The aim is to find which of 9 films with (100) faces has a work function of 4.43 eV, within 0.03 eV. The work function is calculated for one candidate at a time with PBE in VASP 6.6.1.

For each candidate, the mean nearest-neighbour distance has been determined in earlier calculations:

| candidate | crystal structure | film | mean nearest-neighbour distance (Å) |
|---|---|---|---|
| CaMnSi(100) | P4/nmm | 5.9 Å | 2.56 |
| VCo2NiSi2(100) | Pmn2_1 | 5.4 Å | 2.28 |
| Ni2SiGe(100) | P2_1 | 9.3 Å | 2.35 |
| Al5Co2Rh3(100) | C2/m | 6.0 Å | 2.48 |
| TaMnSi4(100) | C2/m | 3.9 Å | 2.48 |
| NiGe(100) | Pnma | 5.4 Å | 2.36 |
| SrCoNiAs2(100) | I-4m2 | 8.1 Å | 2.47 |
| FeNi6(100) | C2/m | 8.2 Å | 2.44 |
| Ti2Ni2SiGe(100) | Pmn2_1 | 3.7 Å | 2.38 |

The choice was guided by a trend found in earlier results for films with (100) faces: where the mean nearest-neighbour distance is larger, the work function is mostly smaller.

The search begins with VCo2NiSi2(100), which gives 4.72 eV.

To lower the result, a candidate with a larger mean nearest-neighbour distance is selected: Ni2SiGe(100) (2.35 Å), giving 4.57 eV.

A linear estimate based on the two most recent results suggests a mean nearest-neighbour distance near 2.42 Å. Calculated next is FeNi6(100), the nearest remaining at 2.44 Å, giving 4.71 eV.

The result for FeNi6(100) moved away from the target, contrary to the rule of thumb, so the mean nearest-neighbour distance does not alone determine the outcome. The search continues. Since the result is too high, TaMnSi4(100) is chosen next for its larger mean nearest-neighbour distance of 2.48 Å. Its calculated value is 4.44 eV.

As the result lies within the tolerance, the search ended with this crystal.